An effective hole mass of 2.386 mₑ, within 0.070 mₑ, is sought among 12 crystals that contain silicon. For this purpose, the candidates are calculated individually with Quantum ESPRESSO at the LDA level.

For each candidate, the minimum direct gap has been obtained in earlier calculations. These values are collected in the table below.

```
candidate      structure  minimum direct gap (eV)
SiSnC3               R3m                     0.34
TiSi3O8              R3m                     4.46
HfSi4GeN8            R3m                     1.46
NbCoSi      half-Heusler                     1.09
GeSiC2             P-4m2                     1.81
ZrSiC2               R3m                     0.95
TiSiO4              Cmmm                     1.04
HfSiC2            P6_3mc                     1.00
SiSn3C4            P-43m                     1.80
Si4GeC5              R3m                     2.65
MgSiO3              C2/m                     5.03
HfSiGeSnO8         I-4m2                     2.44
```

Among crystals that contain silicon, earlier results indicate that the effective hole mass is mostly larger where the minimum direct gap is larger. This trend was used in selecting candidates. A first calculation is performed for Si4GeC5 and yields an effective hole mass of 0.525 mₑ. With the result below the target, MgSiO3 is selected next for its larger minimum direct gap of 5.03 eV. This yields 2.428 mₑ. This crystal is thus the one sought, and no further candidates were calculated. In total, two runs were made.